We search 10 crystals with the zinc-blende structure for a transverse speed of sound of 5.09 km/s, within 0.10 km/s, calculating one candidate at a time with PBE+D3 in CP2K.

The mean nearest-neighbour distance of each candidate, known from earlier calculations, is listed below.

| candidate | mean nearest-neighbour distance (Å) |
|---|---|
| LiBr | 2.504 |
| SiC | 1.888 |
| GaP | 2.372 |
| InN | 2.185 |
| GeC | 1.992 |
| InP | 2.571 |
| InAs | 2.664 |
| GaAs | 2.481 |
| AlAs | 2.469 |
| CuBr | 2.442 |

For crystals with the zinc-blende structure, earlier results indicate that the transverse speed of sound is mostly lower where the mean nearest-neighbour distance is larger. The choice of candidates follows this.

1. We start with AlAs, which gives 3.35 km/s.
2. The value is too low, so we turn to InN, whose mean nearest-neighbour distance is smaller at 2.185 Å. Its result is 2.78 km/s.
3. Contrary to the rule of thumb, InN lies further from the target. The mean nearest-neighbour distance alone does not decide the result, and the search goes on. Being below the target, this calls for a smaller mean nearest-neighbour distance. SiC, at 1.888 Å, gives 7.79 km/s.
4. A straight line through the last two results puts the target at a mean nearest-neighbour distance of about 2.048 Å. Of the remaining candidates, GeC comes nearest (1.992 Å) and gives 5.13 km/s.

The crystal matches the target value 5.09 km/s within the tolerance, which ends the search.